## Screening crystals of two elements by density

Goal: a density of 6.52 g/cm³, within 0.20 g/cm³, among 9 crystals of two elements. Method: PBE in VASP 6.6.1, applied to one candidate after another. Each candidate's mean atomic mass is known in advance, as follows:

```
candidate  structure  mean atomic mass (u)
Al6O            P312                  25.4
Si4N           P-3m1                  25.3
AsTe2      CdI2 type                 110.0
Si2Cl         P4/mmm                  30.5
RuSn3          Fm-3m                 114.3
Si3Ge          Pm-3n                  39.2
LiNb          P4/mmm                  49.9
SnH3       ReO3 type                  30.4
KSi2            Pcc2                  31.8
```

For crystals of two elements, mean atomic mass and density tend to rise together. A higher mean atomic mass mostly means a higher density. This trend steers the search. The first candidate is Al6O. Its density comes out as 1.99 g/cm³. Too low. The next choice is AsTe2, whose mean atomic mass is higher, at 110.0 u. Its result is 6.43 g/cm³. This crystal is the one sought. The search took two runs.